# Finding a crystal with a chosen shear modulus among crystals that contain gallium

Using MACE with MACE-MPA-0, we calculate the shear modulus of one candidate at a time until one of the 11 crystals that contain gallium comes within 1.0 GPa of 49.6 GPa.

For each candidate, the formation energy is known from previous calculations. We list these values first.

| candidate | formation energy (eV/atom) |
|---|---|
| GaIn2Sb3 (I-4m2) | -0.1258 |
| Y2Al3GaN6 (Cm) | -1.1936 |
| Na2Ga2SiGe3O12 (P1) | -2.0892 |
| GaIn2Bi2P (I-4m2) | -0.0314 |
| GaFe2Pt (F-43m) | -0.2619 |
| AlGaBiSb (R3m) | -0.0589 |
| Y3GaO (Pm-3m) | -1.4762 |
| Ga2Ni3Sb2 (C2/m) | -0.2335 |
| ScGaO3 (C2/c) | -2.7020 |
| Ca2GaAgTe4 (I-42m) | -0.8155 |
| AlGaIn2Sb3As (Amm2) | -0.1680 |

We can use what is known about crystals that contain gallium. In earlier results, those with a higher formation energy mostly had a lower shear modulus, and we choose the next candidate accordingly. The first candidate is GaIn2Bi2P, and its shear modulus comes out as 14.8 GPa. To bring the result up, we pick a crystal with a lower formation energy, namely Na2Ga2SiGe3O12 at -2.0892 eV/atom. The calculation gives 49.9 GPa. This result agrees with 49.6 GPa within the tolerance, and the search ends with this crystal after two runs.